### Crystals of space group C2/m that contain oxygen: finding a match for a target shear modulus

Out of 12 crystals of space group C2/m that contain oxygen, which one has a shear modulus of 55.4 GPa, within 2.0 GPa? We calculate shear modulus one candidate at a time with PBE in VASP. From earlier calculations we already know the volume per atom for every candidate. The table lists them.

| candidate | volume per atom (Å³) |
|---|---|
| MnCdO2 | 12.35 |
| Zr3GeO8 | 12.23 |
| Bi4PClO4 | 19.51 |
| InCu7O4 | 14.80 |
| Cd2Sn3O8 | 14.29 |
| Mg4SiSnO8 | 10.92 |
| Sr4MgZnB4O12 | 11.78 |
| Li2AlGaO4 | 8.73 |
| NaMnO2 | 11.36 |
| AlGaCu2O4 | 10.85 |
| ZnSiO3 | 9.84 |
| Li3Al2GaO6 | 8.58 |

So to pick the next candidate, we lean on what earlier results show for crystals of space group C2/m that contain oxygen: those with a larger volume per atom mostly have a lower shear modulus.

The first candidate is Sr4MgZnB4O12, which gives 46.9 GPa. Too low. Next is Mg4SiSnO8, whose volume per atom is smaller at 10.92 Å³, and it gives 75.4 GPa. The linear estimate from the last two results says volume per atom should be about 11.52 Å³. We take NaMnO2, with 11.36 Å³, the closest left, and get 55.4 GPa. That's within the tolerance of the target, so we have found our crystal.